Searching films that contain tantalum for a chosen density of states near the Fermi level

Calculations with LDA in SIESTA are used to find which of 11 films that contain tantalum has a density of states near the Fermi level of 0.48 states/eV per atom. Candidates are taken one by one, and a deviation of up to 0.03 states/eV per atom is accepted. Earlier calculations give the mean nearest-neighbour distance for each candidate, as listed below.

| candidate | crystal structure | film | mean nearest-neighbour distance (Å) |
|---|---|---|---|
| Hf3TaPd3Si2(001) | – | 11 Å, Ta at the surface | 2.5457 |
| TiTaMo2(010) | – | 9 Å, Ti at the surface | 2.6528 |
| TaWMo2(010) | – | 9 Å, W at the surface | 2.6604 |
| TaMo(010) | – | 9 Å, Ta at the surface | 2.6990 |
| Ta2Nb3Mo4(10-10) | – | 12 Å, Ta at the surface | 2.6504 |
| Ta7Mo2B6(100) | – | 9 Å, Mo at the surface | 2.1497 |
| TaC(001) | rock salt | 17.9 Å | 2.1722 |
| HfTaC2(110) | P4/mmm | 6.8 Å | 2.1899 |
| Ta2Nb3B5(001) | – | 8 Å, Ta at the surface | 2.0610 |
| Ta2NbPN2(10-10) | – | 9 Å, P at the surface | 2.1478 |
| Ta2Cr3Mo5(010) | – | 11 Å, Ta at the surface | 2.5676 |

For films that contain tantalum, earlier results show that the density of states near the Fermi level is mostly higher where the mean nearest-neighbour distance is larger. This helps in choosing which candidate to try.

The search starts with Ta7Mo2B6(100), which gives 0.59 states/eV per atom. The result is above the target. A crystal with a smaller mean nearest-neighbour distance is next, Ta2Nb3B5(001) at 2.0610 Å, and it gives 0.25 states/eV per atom. A linear estimate through the last two points gives a mean nearest-neighbour distance of about 2.1210 Å. The nearest candidate still untried is Ta2NbPN2(10-10), at 2.1478 Å, and it gives 0.50 states/eV per atom. This is the crystal the search was aiming for.